# Finding the right biaxial strain in the (001) plane for a chosen volume per atom in Cu2GeSe3 (Imm2)

The goal is a volume per atom of 21.325 Å³ for Cu2GeSe3 (Imm2), give or take 0.010 Å³. The question is what biaxial strain in the (001) plane gets there. We use r2SCAN calculations in VASP 6.6.1 to find out. Runs were possible at a fixed set of settings only. These were -1.5, -1, -0.5 and 0 %.

We start at -1 %. The result is 21.415 Å³. The current value is too high. Here the physics helps, since stretching a crystal usually gives it more volume. The next setting is therefore -1.5 %. It gives 21.329 Å³. That is within the tolerance, and the search ends.